We search for the share of Ga replaced by Al that brings the lattice parameter a of GaInSe2 (single layer) to 3.886 Å. The tolerance is 0.001 Å. All runs use r2SCAN in the unnamed code. We can run at 0, 33.3, 66.7 and 100 %. No other settings are possible.

First run: at 33.3 %, the value is 3.894 Å. This is too high. One run does not show which way to go. A second run at 0 % gives 3.895 Å. The value moved away from the target. So we turn around and run at 66.7 %. The result is 3.892 Å. The last change was in the right direction. It was too small, so 100 % comes next. It yields 3.886 Å. The run at 100 % gives 3.886 Å, which meets the target of 3.886 Å. The search took four runs.